At which strain along [001] under uniaxial stress does the volume per atom of HfNiGe2 (Pmn2_1) reach 15.79 Å³, within 0.02 Å³? This is answered here by calculations with PBEsol in Quantum ESPRESSO. For this question, results exist at -2.4, -1.2, 0, +1.2 and +2.4 % only.

We begin at 0 %, where the calculation gives 15.64 Å³. The value so far is too low. Since stretching a crystal usually gives it more volume, the next setting to try is +1.2 %, which gives 15.73 Å³. The last two results, joined by a straight line, reach the target at about +2.0 %. Taking the nearest available setting, +2.4 %, gives 15.83 Å³. No available setting meets the target. Of the neighbouring settings +1.2 % and +2.4 %, whose results bracket 15.79 Å³, neither is close enough, and +2.4 % comes nearest with 15.83 Å³. Linear interpolation between them puts the target at about +1.9 %.